### Finding the biaxial strain in its plane that gives WMoSe4 (single layer) a target mean nearest-neighbour distance

This brief looks for the biaxial strain in its plane at which WMoSe4 (single layer) has a mean nearest-neighbour distance of 2.494 Å, to within 0.002 Å. The calculations use Stillinger-Weber and are run with LAMMPS. For reference, the available settings are -1.6, -0.8, 0, +0.8 and +1.6 %, and no others.

The first run, at 0 %, gives 2.517 Å. It is known that stretching a crystal usually moves its atoms apart. With the current value too high, the next setting to try is −0.8 %, which yields 2.506 Å. A straight line through the last two runs reaches the target at about −1.67 %. The nearest available setting is −1.6 %, which gives 2.495 Å. With this, the target of 2.494 Å is reached within the tolerance, and no further runs are needed.